# Finding the biaxial strain in the (001) plane that sets the volume per atom of NbC (rock salt)

Which biaxial strain in the (001) plane gives NbC (rock salt) a volume per atom of 10.86 Å³, within 0.03 Å³? Runs with PBEsol in the unnamed plane-wave code are used to find it. Runs are available only at -1.6, -0.8, 0, +0.8 and +1.6 %.

At 0 %, the first run gives 11.01 Å³. The last result was too high. The next setting was chosen on the side indicated by a known effect. That effect is that stretching a crystal usually gives it more volume. With -0.8 %, the value is 10.88 Å³. This value lies close enough to the target of 10.86 Å³. The search is complete.